## Which biaxial strain in the (001) plane gives AlF3 (ReO3 type) the wanted mean nearest-neighbour distance

For AlF3 (ReO3 type), we vary the biaxial strain in the (001) plane and calculate the mean nearest-neighbour distance with r2SCAN in VASP until it meets 1.7603 Å, within 0.0020 Å. Only the settings -3, -2, -1 and 0 % are available for runs.

The search begins at 0 %, with a result of 1.7960 Å.

The value so far is too high. Since stretching a crystal usually moves its atoms apart, the search moves to -2 %, which gives 1.7715 Å.

From a linear estimate on the last two points, the target lies at about -2.9 %. The run at the nearest setting, -3 %, gives 1.7593 Å.

The result matches the target of 1.7603 Å within the tolerance, and the search stops after three runs.